### Search over pressure for a target lattice parameter c of CdHgSeS (R3m)

This search looked for the pressure that brought the lattice parameter c of CdHgSeS (R3m) to 20.3179 Å, within 0.0200 Å, using Stillinger-Weber calculations in LAMMPS. Runs were possible only at 0, 1, 2 and 4 GPa.

The first run, at 0 GPa, gave 20.7328 Å. The value so far was too high. Since pressure usually shortens the lattice parameters, the next run used 1 GPa, which gave 20.6219 Å.

From the last two runs, a linear estimate placed the target near 3.7 GPa. The closest setting that could be used was 4 GPa, where the value was 20.3218 Å. The result matched the target of 20.3179 Å within the tolerance, and no further runs were made.